Screening crystals that contain tin for a wanted band gap

Out of 14 crystals that contain tin, we want the one with a band gap of 1.48 eV within 0.10 eV. The band gap comes from rSCAN calculations in VASP 6.6.1, done candidate by candidate. We did not relax the structures again here. They come from an earlier relaxation with PBE. For every candidate we already know the mean atomic mass. It is listed below.

| candidate | structure | mean atomic mass (u) |
|---|---|---|
| SnO2 | rutile | 50 |
| GeSn2Te2Se | P3m1 | 107 |
| GeSn3O8 | Pmmm | 46 |
| MnZnNiSn | P4mm | 74 |
| Ba2Ti4SnPbO12 | Amm2 | 49 |
| Ge2Sn | P-6m2 | 88 |
| Sn2Bi2O7 | Fd-3m | 70 |
| Sn2SN | P4/mmm | 71 |
| SnPb5Se2S4 | C2/m | 120 |
| SrAl2SnO6 | P-3m1 | 36 |
| ZrHf2SnO8 | Cmmm | 58 |
| Cs2Sn2Br3Cl3 | P-4m2 | 85 |
| MgSnSeS | R3m | 64 |
| MgCu4Sn | F-43m | 66 |

A useful guide for crystals that contain tin: in earlier results, a higher mean atomic mass mostly came with a smaller band gap. We choose candidates with this in mind.

First up is SnO2, with a result of 1.30 eV.

Below target, so we go to GeSn3O8, whose mean atomic mass is lower at 46 u. Result: 1.10 eV.

With GeSn3O8 we went further from the target instead of closer. The mean atomic mass clearly does not decide everything, but we continue. To bring the value up we choose a lower mean atomic mass: SrAl2SnO6 has 36 u and gives 1.45 eV.

That is close enough to 1.48 eV, and this crystal is the one we were after.